Among 10 crystals that contain oxygen, which one reaches a longitudinal speed of sound of 5.13 km/s, to within 0.20 km/s? Candidates are calculated one by one with PBEsol in VASP 6.6.1.

For each candidate, the table below lists the volume per atom from earlier calculations.

```
candidate  structure  volume per atom (Å³)
CaZn3O4         Amm2                13.608
K2TaBiO6       Fm-3m                13.559
Ta2ZnO6     P4_2/mnm                11.475
Na2HgO2       I4/mmm                15.432
Si3GeO8         Pmmm                 8.251
IrO2            Pa-3                 9.664
CaZnC2O6         R-3                10.683
ScAlGa2O6        R-3                10.267
NbInO4          P2/c                12.056
NaAgAu2O2       Cmme                17.841
```

Earlier results for crystals that contain oxygen show that those with a larger volume per atom mostly have a lower longitudinal speed of sound. This guides the choice of the next candidate.

NaAgAu2O2 is calculated first and gives 2.81 km/s.

Too low, so I pick NbInO4, whose volume per atom is smaller at 12.056 Å³. Its result is 6.47 km/s.

The last two results, on a straight line, call for a volume per atom near 14.174 Å³. CaZn3O4 comes closest with 13.608 Å³ and gives 5.58 km/s.

Too high, so I pick Na2HgO2, whose volume per atom is larger at 15.432 Å³. Its result is 3.60 km/s.

Summary after four runs: the search found no crystal. With 5.13 km/s as the target, the search rule and the results in hand place the wanted volume per atom between 13.608 Å³ and 15.432 Å³, and no remaining candidate has a value there. The closest result was 5.58 km/s, for CaZn3O4.